For RbBr (rock salt), runs with PBEsol in VASP were used to locate the pressure that gives a mean nearest-neighbour distance of 3.43 Å ± 0.01 Å. The search is restricted to the computed settings, namely 0, 1.5, 3 and 4.5 GPa.

At 1.5 GPa, the initial calculation yields 3.33 Å.

As pressure usually brings the atoms closer together, and the value obtained so far was too low, the search continued with 0 GPa. The result was 3.42 Å.

This value lies within the tolerance of the target, and the search stops after two runs.